**What thickness of a film with (100) faces gives NbAsP (C2/m) the mean nearest-neighbour distance we are after**

To find the thickness of a film with (100) faces at which NbAsP (C2/m) has a mean nearest-neighbour distance of 2.449 Å (within 0.005 Å), I did a series of r2SCAN runs with VASP. We can run at 4, 7.9, 11.9 and 15.8 Å, but not at anything in between or beyond those.

A first calculation at 4 Å came out at 2.322 Å. The first run used a setting at one end of the range, and its result was too low. That leaves only the settings on one side, so I tried 7.9 Å next, which gave 2.416 Å. That step went the right way but not far enough, so I went further, to 11.9 Å, which gave 2.446 Å. That falls within the tolerance, so no further runs were needed.

For reference, here are all the runs described above, in the order I did them.

| thickness (Å) | mean nearest-neighbour distance (Å) |
|---|---|
| 4 | 2.322 |
| 7.9 | 2.416 |
| 11.9 | 2.446 |